Among 11 crystals that contain gallium, one with a band gap of 0.6 eV within 0.1 eV is sought. Candidates are calculated one after another using HSE06 in VASP. The geometries used here come from an earlier relaxation with PBE.

The mean atomic mass of each candidate is already known and is listed below.

| candidate | mean atomic mass (u) |
|---|---|
| Ga2SbAs (P3m1) | 84.0 |
| AlGa5AsN5 (Cm) | 43.4 |
| AlGa2N3 (P-3m1) | 34.7 |
| LiGaTe2 (I-42d) | 83.0 |
| ScGaO3 (R-3) | 32.5 |
| GaInSbP (R3m) | 84.3 |
| Sc3AlGa2N6 (P3m1) | 32.1 |
| Sc2AlGaSe6 (R3) | 66.0 |
| GaInO3 (R-3) | 46.5 |
| Al3Ga2SbAs2P2 (Cm) | 55.4 |
| Sc8GaInN10 (P-1) | 34.2 |

For crystals that contain gallium, previous results show a smaller band gap in most cases where the mean atomic mass is higher. This relation directs the search. The first candidate is Sc2AlGaSe6, with a band gap of 1.8 eV. This is too high, so a crystal with a higher mean atomic mass is taken next: LiGaTe2, whose mean atomic mass is 83.0 u. It gives 2.4 eV. Contrary to the guide, the result for LiGaTe2 lies further from the target. The mean atomic mass alone does not decide the outcome, so the search proceeds. As the result exceeds the target, the next candidate has a higher mean atomic mass. This is GaInSbP, at 84.3 u, which gives 0.6 eV. The result matches the target of 0.6 eV within the tolerance, so this is the crystal that was looked for.